### Determination of the share of P replaced by Sb that sets the density of Mg6AsP3 (R-3m)

Target: a density of 3.4 g/cm³ for Mg6AsP3 (R-3m), within 0.1 g/cm³. Variable: share of P replaced by Sb. Method: PET-OMat-S in UPET. Runs are possible only at the following settings: 0, 33.3, 66.7 and 100 %.

The search starts at 66.7 %, which gives 3.2 g/cm³.

This is below the target. One run does not show which direction raises the value, so a second run is made at 100 %. It gives 3.5 g/cm³.

That lies within the tolerance, so no further run is needed. Total: two runs.

Between the runs, the interpolated setting for exactly 3.4 g/cm³ is about 88.9 %.